Selection of crystals of space group Immm by refractive index

Among 12 crystals of space group Immm, one is sought whose refractive index equals 2.038 to within 0.030. Candidates are calculated in turn with PBEsol, using the unnamed code. For each of the candidates, the band gap is already known from previous calculations and is shown below.

```
candidate  band gap (eV)
CaMg3C8            1.787
Hf3PbO8            1.365
Hf3GeO8            2.247
SrZn2O3            1.295
Hf3SnO8            2.676
Hf2SiSnO8          2.040
Ba3SrO8            2.234
Zr3SnO8            2.542
Mg3ZnF8            5.439
SrMg2O3            3.299
MgZn3F8            4.013
Hf3SiO8            2.682
```

For crystals of space group Immm, previous results indicate that the refractive index is mostly lower where the band gap is larger. The choice of the next candidate is based on this trend.

Ba3SrO8 is calculated first and gives 1.900.

The value lies below the target. The search therefore turns to CaMg3C8, whose band gap of 1.787 eV is smaller, and obtains 2.038.

This crystal therefore meets the requirement, and the search ends.